## Strain along [111] under uniaxial stress as a control on the volume per atom of InAg3 (Cu3Au type)

We ask at which strain along [111] under uniaxial stress the volume per atom of InAg3 (Cu3Au type) reaches 17.71 Å³, within 0.02 Å³, and answer this with calculations using PBEsol in VASP 6.6.1. Only the settings 0, +1.2, +2.4 and +3.6 % enter the calculations, so the answer must come from among them.

At +1.2 %, the first calculation yields 17.81 Å³. The value so far is too high. Since stretching a crystal usually gives it more volume, the search moves to 0 %, which gives 17.71 Å³. This meets the target of 17.71 Å³ within the tolerance, so no further runs are needed.